Target: a band gap of 1.8 eV, within 0.1 eV, among 11 crystals of space group Cm. Calculations run one candidate at a time, with revTPSS in VASP. Before these runs, all structures were relaxed using LDA. Known mean atomic mass of each candidate:

```
candidate     mean atomic mass (u)
AlIn3As4                        84
ScAlN2                          25
Al3B5N8                         15
GaAlAs2                         62
Cs2TiI2BrCl3                    84
ScGaN2                          36
Cs2Ge2Br3Cl3                    76
TaNbN2                          75
Cs2Ge2I3Br3                    103
ScInN2                          47
Al3B5As8                        46
```

The choice follows earlier results for crystals of space group Cm: those with a higher mean atomic mass mostly have a smaller band gap.

First candidate: TaNbN2, with a band gap of 0.0 eV.

To raise the result, the next crystal has a lower mean atomic mass: ScAlN2, at 25 u. Its calculation gives 1.3 eV.

Since the value is too low, Al3B5N8 is tried next for its lower mean atomic mass of 15 u. It gives 1.8 eV.

The search ends here, with this crystal as the answer.